Searching crystals that contain sodium for a target minimum direct gap

This search asks which of 9 crystals that contain sodium has a minimum direct gap of 6.579 eV to within 0.200 eV. Candidates are calculated one by one with PBEsol0, using VASP 6.6.1. The structures used here come from an earlier relaxation with PBEsol.

Below, each candidate is shown with its mean atomic mass, which is known beforehand.

| candidate | structure | mean atomic mass (u) |
|---|---|---|
| Na4H3F | P4/mmm | 14.25 |
| NaLiNb2O6 | R3 | 31.17 |
| Na2Pd3Se4 | Fddd | 75.68 |
| Na2O | Pn-3m | 20.66 |
| NaMgHBr2 | Pmmm | 41.62 |
| NaLiTa2O6 | R32 | 48.78 |
| NaLiSe | P4/nmm | 36.30 |
| NaAgSe | P4/nmm | 69.94 |
| NaLiTa2S6 | R32 | 58.42 |

Earlier work on crystals that contain sodium shows that their minimum direct gaps mostly fall as their mean atomic masses grow, so the mean atomic mass of a candidate is a fair guide to its minimum direct gap.

The search begins with NaLiTa2O6. Its calculated minimum direct gap is 5.198 eV. This is too low, so we go to a crystal with a lower mean atomic mass: NaLiSe, whose mean atomic mass is 36.30 u. It gives 4.101 eV. The rule of thumb fails for NaLiSe, whose result lies further from the target. So the mean atomic mass is only part of the story, and we go on. We need a higher value, so we choose Na4H3F with its lower mean atomic mass of 14.25 u. It gives 6.533 eV. This crystal is the one we were looking for.